The aim is to find, among 11 films with (10-10) faces, a crystal whose surface energy is 0.77 J/m² within 0.09 J/m². We calculate one candidate after another, using PBEsol in VASP 6.6.1.

For each candidate, the mean nearest-neighbour distance is available from previous calculations and is listed below.

```
candidate          crystal structure    film  mean nearest-neighbour distance (Å)
ScGaN2(10-10)                   R-3m   5.4 Å                                1.926
LuSc2N3(10-10)                 P-3m1   5.6 Å                                2.012
Sc2AlGa3N6(10-10)               P31m   9.9 Å                                1.920
ZrTe(10-10)                NiAs type  12.8 Å                                2.835
CoAg(10-10)                     R-3m   5.4 Å                                2.454
MgAg(10-10)                     R-3m   4.3 Å                                2.783
PdBi(10-10)                NiAs type  11.1 Å                                2.789
RhPb(10-10)                   P6/mmm   8.2 Å                                2.712
MgSe(10-10)                 wurtzite  11.0 Å                                2.516
Re2N(10-10)                 P6_3/mmc   9.8 Å                                2.126
BN(10-10)                   wurtzite  13.2 Å                                1.518
```

Earlier results for films with (10-10) faces show that those with a larger mean nearest-neighbour distance mostly have a lower surface energy, and we use this to guide the choice.

For the first candidate, Sc2AlGa3N6(10-10), the calculation gives 1.54 J/m². The result is above the target, so we pick a crystal with a larger mean nearest-neighbour distance. Re2N(10-10), at 2.126 Å, gives 3.06 J/m². For Re2N(10-10) the result moved the wrong way, against the rule of thumb, which shows that the mean nearest-neighbour distance does not settle everything. The search continues. To bring the result down, we choose PdBi(10-10), whose mean nearest-neighbour distance is larger at 2.789 Å. The calculation gives 0.80 J/m². With this result inside the tolerance, the search has found its crystal after three runs.